## Screening crystals that contain tin by Young's modulus

This search asks which of 11 crystals that contain tin has a Young's modulus of 142.7 GPa to within 10.0 GPa. Candidates are calculated one by one with PET-OMat-S+D3(BJ), using UPET. The formation energy of each candidate is known from previous calculations and is given in the table.

| candidate | structure | formation energy (eV/atom) |
|---|---|---|
| Ge2SnN4 | P2_1/m | -0.0494 |
| HgSnS3 | R-3 | -0.3895 |
| Ge5SnN8 | R-3m | -0.0718 |
| Cs4Sn3PbBr12 | Im-3m | -1.5056 |
| Zr3SnSe7S | P3m1 | -1.1410 |
| GeSnBi4Te8 | Cm | -0.2097 |
| HfSnS4 | Imma | -1.0657 |
| PtSnSe2S2 | C2/m | -0.4180 |
| Ge3Sn3N8 | R3 | 0.0520 |
| Ge3Sn3N8 | Imm2 | -0.0024 |
| CsRbSn2I6 | P4/mmm | -1.1922 |

The choice is guided by a trend seen in earlier results for crystals that contain tin: a higher formation energy mostly means a higher Young's modulus. The search begins with Cs4Sn3PbBr12. Its calculated Young's modulus is 23.7 GPa. That falls short. A crystal with a higher formation energy is next, namely HfSnS4 at -1.0657 eV/atom, giving 64.9 GPa. A straight line through the last two results puts the target at a formation energy of about -0.2350 eV/atom. Of the crystals left, GeSnBi4Te8 comes nearest, at -0.2097 eV/atom, and gives 45.5 GPa. The result for GeSnBi4Te8 moved away from the target, against the rule of thumb. So the formation energy is not all that counts. We continue the search. Since the value is too low, we move to Ge3Sn3N8 (R3), which has a higher formation energy (0.0520 eV/atom). The result is 137.9 GPa. This crystal meets the target of 142.7 GPa, so the search stops after four runs.